Which of 11 crystals of space group Cmmm has a volume per atom of 16.3 Å³, within 0.2 Å³? The volume per atom is calculated with PBE in Quantum ESPRESSO 7.5 for one candidate at a time. For every candidate the mean atomic mass is already known, as listed below.

| candidate | mean atomic mass (u) |
|---|---|
| BaTi3Pb2O9 | 56.0 |
| ZrGeO4 | 38.0 |
| NiAgF4 | 40.4 |
| NaLiBi2O6 | 54.4 |
| Ba2I2O | 108.9 |
| SrCaZr2O6 | 40.6 |
| Zr3HfC2N2 | 63.0 |
| SiGeO4 | 27.5 |
| Ta3WO8 | 71.2 |
| CoNi3Si8 | 38.3 |
| AlW | 105.4 |

Since earlier results for crystals of space group Cmmm show a higher mean atomic mass mostly going with a larger volume per atom, the candidates are chosen accordingly.

Calculated first, Ta3WO8 gives 11.8 Å³. Next, because the value is too low, comes AlW, whose mean atomic mass of 105.4 u is higher. Its result is 15.4 Å³. By a linear estimate from the last two results, the target corresponds to a mean atomic mass of about 114.0 u. The closest remaining candidate, Ba2I2O at 108.9 u, gives 36.1 Å³. No crystal was found. According to the guiding rule and the values computed so far, the wanted structure should have a mean atomic mass between 105.4 u and 108.9 u, but no untried candidate has a value in that range. The closest result was the 15.4 Å³ obtained for AlW.